Exercise: at which biaxial strain in the (001) plane does the mean nearest-neighbour distance of Sc2TaVO8 (I-4) reach 1.8803 Å, within 0.0010 Å? We answer this with calculations using r2SCAN+rVV10 in the unnamed plane-wave code. A calculation is possible at -1.5, 0, +1.5 and +3 %, but at no other setting.

First, a run at 0 %. This gives 1.8660 Å.

We have a value that is too low. It is known that stretching a crystal usually moves its atoms apart. This points to +3 % as the next setting. That run gives 1.8797 Å. This meets the target of 1.8803 Å within the tolerance. The search took two runs.